The task is to find, among 12 silicon-doped crystals, one with a substitution energy of 2.334 eV ± 0.300 eV. Candidates are calculated one by one with MACE-MPA-0 in MACE.

The candidates and their changes in volume per atom from earlier calculations are listed in the table.

```
candidate	crystal structure	defect	change in volume (%)
Sc3AlN4	Pm-3m	Si-doped, cell of 32 atoms	3.9
GaB2As3	P3m1	Si-doped, cell of 24 atoms	4.4
ScN	I4/mmm	Si-doped, −3% biaxial strain in the (001) plane, cell of 32 atoms	1.9
SnS2	Fd-3m	Si-doped, cell of 24 atoms	-3.1
LaAl3Ag	I4mm	Si-doped, cell of 45 atoms	-0.5
TiTaAl12Mo2	I4/mmm	Si-doped, cell of 32 atoms	-0.1
Al2GaN3	P3m1	Si-doped, cell of 24 atoms	0.1
InP	rock salt	Si-doped, cell of 32 atoms	-1.6
AlAg6Bi	Pmm2	Si-doped, cell of 32 atoms	0.0
AlGaFeCo	P4mm	Si-doped, cell of 32 atoms	-1.2
Al2GaIn2P5	R3m	Si-doped, cell of 30 atoms	0.5
CaC2	C2/m	Si-doped, cell of 72 atoms	0.9
```

Among silicon-doped crystals, those with a larger change in volume per atom mostly have a higher substitution energy. Earlier results show this. The search uses it.

The search starts with Si-doped LaAl3Ag. The result is -0.212 eV.

The result lies below the target. Next is Si-doped ScN, with a larger change in volume per atom of 1.9 %. It gives 7.255 eV.

A linear estimate from the last two results gives a change in volume per atom of about 0.3 %. The nearest remaining candidate is Si-doped Al2GaN3, with 0.1 %. Its result is 1.106 eV.

A straight line through the last two results reaches the target at a change in volume per atom near 0.5 %. The closest candidate still left is Si-doped Al2GaIn2P5 (0.5 %), which gives 1.198 eV.

The value is too low. So the next pick is Si-doped CaC2, whose change in volume per atom is larger, at 0.9 %. It gives 2.442 eV.

Its value meets the target of 2.334 eV. This is the crystal that was looked for.